**Setting the biaxial strain in the (001) plane to match a wanted minimum direct gap for HfO2 (P4_2/nmc)**

We want to find the biaxial strain in the (001) plane at which HfO2 (P4_2/nmc) has a minimum direct gap of 4.605 eV, give or take 0.010 eV. The runs use PBEsol in VASP. Only the following settings are available for runs: 0, +0.5, +1 and +1.5 %.

The first run, at 0 %, gives 4.676 eV.

With the first run at the end of the range already too high, every remaining candidate lies on one side. The workflow picks +0.5 % and obtains 4.606 eV.

This meets the target within the tolerance. The search took two runs in total.